Target: a volume per atom of 20.37 Å³ for NaTaO3 (cubic perovskite), with a tolerance of 0.50 Å³. We vary the share of O replaced by S and calculate each case with PBE in CP2K 2026.2. Only 0, 33.3, 66.7, 83.3 and 100 % are possible settings for a run here.

Starting from 100 %, we obtain 22.47 Å³.

The first run used an end of the available range and gave a value above the target. Only settings on one side remain, so 66.7 % is run next. It gives 18.60 Å³.

A linear estimate through the last two runs points to about 82 %. We run the nearest setting, 83.3 %, and obtain 20.44 Å³.

The result matches 20.37 Å³ within the tolerance, which ends the search after three runs.